Here we search for one setting. What biaxial strain in the (0001) plane brings the strain normal to the plane of Al3GaO6 (R3) to 0.6 %? We accept any result within 0.1 %. The runs use VASP 6.6.1 with PBE. The available settings are -2.4, -1.2, +1.2 and +2.4 %. No values in between can be computed here.

The first run is at +1.2 %. It gives -0.6 %. So far the value is too low. Since a crystal that is stretched in a plane usually gets thinner across it, the search moves to -2.4 %. That run gives 1.3 %. A linear estimate gives about -1.1 %. We pick -1.2 %, the closest available setting. The run gives 0.6 %. This is close enough to the target of 0.6 %. We stop here.